**The strain along [111] under uniaxial stress required for a chosen uniaxial stress in SiC (zinc blende)**

We wish to determine the strain along [111] under uniaxial stress for which SiC (zinc blende) has a uniaxial stress of 9.162 GPa, allowing a tolerance of 2.000 GPa. Each trial is a calculation with Tersoff, carried out in LAMMPS. Calculations are available only at the following settings: -3, -1.5, +1.5 and +3 %.

At −1.5 %, the initial run gives −8.596 GPa. Because more stretching needs more tensile stress, a result that is too low tells us on which side of the current setting to look. The next run uses +3 % and yields 15.700 GPa. From a linear estimate based on the last two runs, the target should be reached at about +1.8 %. The run at +1.5 %, the nearest possible setting, gives 8.107 GPa. This agrees with the target within the tolerance, and the search concludes.